Screening crystals that contain lead for a chosen volume per atom

Here the question was which of 11 crystals that contain lead reaches a volume per atom of 19.3 Å³, to within 0.5 Å³. The candidates were done one after another with LDA in VASP 6.6.1. For each candidate, the mean atomic mass is already known, as listed below.

| candidate | mean atomic mass (u) |
|---|---|
| PbSb (Cmmm) | 164.48 |
| PbO (P6_3/mmc) | 111.60 |
| SnPbSe2 (Imma) | 120.96 |
| PbO (wurtzite) | 111.60 |
| PbS (WC type) | 119.63 |
| CdPbS2 (R-3m) | 95.93 |
| PbTe (P6_3/mmc) | 167.40 |
| KPbO3 (cubic perovskite) | 58.86 |
| PbTiO3 (P4mm) | 60.61 |
| Li5Pb3 (Im-3m) | 82.04 |
| PbZrO3 (cubic perovskite) | 69.28 |

Earlier results for crystals that contain lead show that those with a higher mean atomic mass mostly have a larger volume per atom. That gives a sensible way to choose which candidate to try.

Starting with PbTiO3, the calculated volume per atom is 12.0 Å³.

That is too low, so the next candidate should have a higher mean atomic mass: CdPbS2, with a mean atomic mass of 95.93 u. It gives 21.9 Å³.

The last two results, joined by a straight line, reach the target at a mean atomic mass near 86.65 u. Li5Pb3 is the nearest remaining candidate, at 82.04 u, and comes out at 19.1 Å³.

This is close enough to the target of 19.3 Å³, so the search ends here, after three runs.